At which biaxial strain in the (111) plane does the strain normal to the plane of NaI (rock salt) reach −1.0 %, within 0.1 %? PBEsol calculations in GPAW answer this. Calculations are available only at -1, -0.5, +0.5 and +1 %.

A first calculation at +0.5 % yields −0.5 %. The value so far is too high. Since a crystal that is stretched in a plane usually gets thinner across it, the next run uses +1 %, which gives −1.0 %. The result meets the target of −1.0 % within the tolerance. The search is complete.